**Searching crystals that contain rhodium for a chosen density of states near the Fermi level**

The task is to find which of 13 crystals that contain rhodium comes to a density of states near the Fermi level of 0.317 states/eV per atom, allowing 0.030 states/eV per atom. The candidates are calculated with HSE06 in the unnamed code, one at a time.

The following table gives the mean atomic mass of all candidates, which is known beforehand.

```json
[
  {"candidate": "Al3Rh5", "structure": "Cmmm", "mean atomic mass (u)": 74.4},
  {"candidate": "In2Rh", "structure": "P4/mmm", "mean atomic mass (u)": 110.8},
  {"candidate": "PtRhSi", "structure": "half-Heusler", "mean atomic mass (u)": 108.7},
  {"candidate": "RhIrW6", "structure": "Pm-3", "mean atomic mass (u)": 174.8},
  {"candidate": "Pt3Rh", "structure": "P4/mmm", "mean atomic mass (u)": 172.0},
  {"candidate": "RhPb", "structure": "NiAs type", "mean atomic mass (u)": 155.1},
  {"candidate": "NbAl5Rh4", "structure": "P4/mmm", "mean atomic mass (u)": 63.9},
  {"candidate": "SrRhGe3", "structure": "I4mm", "mean atomic mass (u)": 81.7},
  {"candidate": "TiRh7", "structure": "Fm-3m", "mean atomic mass (u)": 96.0},
  {"candidate": "MnCoRhGe", "structure": "F-43m", "mean atomic mass (u)": 72.4},
  {"candidate": "PtRh3", "structure": "I4/mmm", "mean atomic mass (u)": 126.0},
  {"candidate": "Ta3Rh", "structure": "Pm-3n", "mean atomic mass (u)": 161.4},
  {"candidate": "Al2RhIr", "structure": "Heusler", "mean atomic mass (u)": 87.3}
]
```

Among crystals that contain rhodium, a higher mean atomic mass has mostly been found together with a higher density of states near the Fermi level in earlier results, so this helped decide which candidate to try next.

The first calculation is for MnCoRhGe and gives 0.284 states/eV per atom. This is too low, so the next candidate has a higher mean atomic mass: Al3Rh5, with 74.4 u. It gives 0.322 states/eV per atom. This matches the target of 0.317 states/eV per atom within the tolerance, so the search among the crystals ends here.